Searching crystals of space group P1 for a chosen formation energy

Which of 14 crystals of space group P1 has a formation energy of -1.43 eV/atom, within 0.08 eV/atom? We calculate the formation energy for one candidate at a time with PBEsol in SIESTA. Earlier calculations give the mean nearest-neighbour distance of each candidate:

| candidate | mean nearest-neighbour distance (Å) |
|---|---|
| SiGe3N4O2 | 1.7516 |
| Ni2PtRuSi2Ge2 | 2.3598 |
| Mg2Zn2SeS3 | 2.3941 |
| Pd2As3P | 2.3619 |
| Ga3In3As5P | 2.4917 |
| HfW3O8 | 2.0292 |
| Ga5InAs5P | 2.4496 |
| Mg3ZnCd2O6 | 2.0030 |
| Hf3WO8 | 2.0504 |
| Mg2Zn5CdO8 | 1.9872 |
| Li2SnS2O | 2.1183 |
| Ga2HgS4 | 2.3196 |
| MgZnSn6O8 | 2.1104 |
| ZnCu2SnSe3S | 2.3577 |

Earlier results for crystals of space group P1 link the two properties: a larger mean nearest-neighbour distance usually means a higher formation energy. We use this to choose.

The first candidate is HfW3O8. Its formation energy comes out as -2.21 eV/atom. The result falls short of the target, so a larger mean nearest-neighbour distance is needed. Ga2HgS4 has 2.3196 Å and gives -0.73 eV/atom. Assuming a straight line through the last two results, the target lies at a mean nearest-neighbour distance of about 2.1822 Å. We pick Li2SnS2O, whose mean nearest-neighbour distance of 2.1183 Å is closest, and get -1.28 eV/atom. A linear estimate from the last two points gives a mean nearest-neighbour distance of about 2.0634 Å. Of those left, Hf3WO8 comes nearest, with 2.0504 Å. It gives -3.17 eV/atom. The last two results, joined by a straight line, point to a mean nearest-neighbour distance of about 2.1129 Å. Nearest among the remaining crystals is MgZnSn6O8, with 2.1104 Å. Its result is -1.40 eV/atom. This crystal fits. No further candidate is needed.